Among 10 crystals of three elements, one with a minimum direct gap of 1.416 eV ± 0.200 eV is sought. Each candidate is calculated in turn, using GLLB-SC in GPAW. All crystal structures come from a prior relaxation with PBE.

The table lists the mean atomic mass of each candidate, known beforehand.

| candidate | mean atomic mass (u) |
|---|---|
| LiGaTe2 (I-42d) | 83 |
| Zr3SiO8 (C2/m) | 36 |
| MgZn3O4 (P-43m) | 36 |
| ZrSnO4 (P-4m2) | 46 |
| MgSiO3 (C2/c) | 20 |
| SrSnSe2 (R-3m) | 91 |
| Al4Sb3As (Amm2) | 69 |
| PtPbBr6 (R-3m) | 110 |
| Ge3Sn2Te5 (C2/m) | 109 |
| Cd3Br4F2 (I4/mmm) | 77 |

Guide for the choice: in earlier results on crystals of three elements, those with a higher mean atomic mass mostly had a smaller minimum direct gap. First candidate: LiGaTe2. Its minimum direct gap is 2.668 eV. Above target. Ge3Sn2Te5, whose mean atomic mass is higher at 109 u, gives 0.412 eV. The last two results, joined by a straight line, place the target near a mean atomic mass of 97 u. SrSnSe2, with 91 u, is closest of those left. Result: 2.065 eV. No remaining candidate has a mean atomic mass between 91 u and 109 u, the range implied by the results so far and by the search rule. The search therefore ends without a match. Closest value: 2.065 eV, for SrSnSe2.